Goal: find which of 12 crystals of space group Pmn2_1 has a longitudinal speed of sound of 6.41 km/s, within 0.10 km/s. The longitudinal speed of sound is calculated for one candidate at a time with PET-OMat-S in UPET 0.3.1.

The mean atomic mass is already known for every candidate and is listed below.

```json
[
  {"candidate": "TiTaO4", "mean atomic mass (u)": 48.8},
  {"candidate": "IrGeP", "mean atomic mass (u)": 98.6},
  {"candidate": "TiNiGePb", "mean atomic mass (u)": 96.6},
  {"candidate": "RuAsN", "mean atomic mass (u)": 63.3},
  {"candidate": "Ti2SiC", "mean atomic mass (u)": 34.0},
  {"candidate": "MgAu2SiS4", "mean atomic mass (u)": 71.8},
  {"candidate": "InPd2Sb", "mean atomic mass (u)": 112.4},
  {"candidate": "FeAuSi2", "mean atomic mass (u)": 77.2},
  {"candidate": "ZrPtSi2", "mean atomic mass (u)": 85.6},
  {"candidate": "InNi2Bi", "mean atomic mass (u)": 110.3},
  {"candidate": "ScNbRu2Si2", "mean atomic mass (u)": 66.0},
  {"candidate": "MoGeO5", "mean atomic mass (u)": 35.5}
]
```

The choice follows earlier results for crystals of space group Pmn2_1: those with a higher mean atomic mass mostly have a lower longitudinal speed of sound. The first candidate is ZrPtSi2. Its longitudinal speed of sound comes out as 5.00 km/s. That is below the target, so the next candidate should have a lower mean atomic mass: RuAsN, whose mean atomic mass is 63.3 u. It gives 6.85 km/s. Linear estimate from the last two results: a mean atomic mass of about 68.6 u. Next is ScNbRu2Si2 (66.0 u), the closest left, with 6.38 km/s. Found after three runs: this crystal is within the tolerance of the target value.